We go through 10 crystals of space group R3m one at a time, computing the effective hole mass with r2SCAN+rVV10 in VASP 6.6.1, until one lands within 0.03 mₑ of 0.29 mₑ. Before these calculations, another method, PBE+D3(BJ), relaxes the crystal structures.

For each candidate, the band gap is already known from earlier calculations. The table collects these values.

```
candidate      band gap (eV)
BiSb3S6                 0.42
WMoS4                   0.91
As4Te3S3                0.35
Cd2PI                   0.41
Bi2Sb2Te2Se3S           0.66
ZrHfI2N2                1.02
InBi2SbS6               0.84
Hf2BrN2Cl               2.29
MoTeSe                  0.65
ScAsTeSe2               0.71
```

For crystals of space group R3m, earlier results link a larger band gap to a larger effective hole mass in most cases. That guides which candidate comes next.

1. The calculation for WMoS4, our first pick, gives 0.63 mₑ.
2. Since the value is too high, we try As4Te3S3, which has a smaller band gap (0.35 eV). Result: 0.18 mₑ.
3. From the last two results, a straight line places the target at a band gap of about 0.49 eV. BiSb3S6, with 0.42 eV, lies closest and yields 0.30 mₑ.

That matches 0.29 mₑ, and the search ends with this crystal after three runs.